**Which of the crystals of four elements has the effective hole mass we are after?**

We have 12 crystals of four elements and want the one with an effective hole mass of 1.07 mₑ, allowing 0.05 mₑ. The effective hole mass is calculated with LDA in CP2K for one candidate at a time. The following table shows the band gap for all candidates, known from earlier calculations.

```
candidate,structure,band gap (eV)
ZrTiCo2P2,P-4m2,1.17
Al2Ga2SbP3,Pm,0.49
Al7SbAs5P,R3m,0.44
MgGaInO4,Imma,2.13
SiGeSn2O8,Immm,1.74
Ga7As2P3N2,Cm,0.43
Cd4Pb4SeS7,Cm,1.17
MgCd3HgS5,R3m,0.54
Mg3Cd2Se2S3,R3m,1.59
AlGa2SbAs2,Cm,0.61
Sc2AlGaS6,R3,1.36
AlGaInAs3,Cm,0.54
```

Among crystals of four elements, earlier results show the effective hole mass mostly rising with the band gap: a larger band gap usually means a larger effective hole mass. This guides the search.

The first candidate is MgGaInO4, and its effective hole mass comes out as 1.31 mₑ. Too high. Next is SiGeSn2O8, whose band gap is smaller, at 1.74 eV. Its result is 1.42 mₑ. With SiGeSn2O8, the result moved the wrong way. The rule of thumb does not always hold, so other things besides the band gap matter. The search continues. We need a lower result, which points to a smaller band gap. ZrTiCo2P2, with 1.17 eV, gives 1.09 mₑ. That is close enough: ZrTiCo2P2 gives 1.09 mₑ. The search is finished after three runs.